A search was made for the strain along [0001] under uniaxial stress that brought the band gap of GaN (wurtzite) to 2.018 eV, within 0.020 eV, using calculations with PBE+D3(BJ)+SOC in GPAW. Structural relaxation had been carried out separately, with PBEsol, prior to these calculations. No settings other than -2, -1, 0, +1 and +2 % could be used for the runs.

The search began at +1 %, where the result was 1.961 eV. The result fell short of the target. With only one run, the direction of change was not yet known, so a further run was made at -1 %, which gave 2.103 eV. A linear estimate from the last two runs placed the target near +0.2 %. The run was made at the closest available setting, 0 %, and gave 2.052 eV. Between the neighbouring settings 0 % and +1 % the value passed the target of 2.018 eV, yet both results remained outside the tolerance. Setting 0 % gave the closest value, 2.052 eV, and a straight line through the two results reached the target near +0.4 %.